Finding the biaxial strain in the (010) plane that gives TaNbIn2O8 (P2) its target density

At which biaxial strain in the (010) plane does the density of TaNbIn2O8 (P2) hit 7.321 g/cm³, within 0.010 g/cm³? We find out by running r2SCAN calculations in the unnamed plane-wave code. The choice is restricted to the settings we can actually run, which are -1.5, -0.75, 0, +0.75 and +1.5 %.

The first run, at 0 %, gives 7.226 g/cm³.

So far the result is too low. We know that stretching a crystal usually lowers its density, so that points to -0.75 % as the next setting. It gives 7.277 g/cm³.

A linear estimate from the last two points puts the target near -1.40 %, so we run the closest setting, -1.5 %, and get 7.328 g/cm³.

Close enough to the target of 7.321 g/cm³, so we are done after three runs.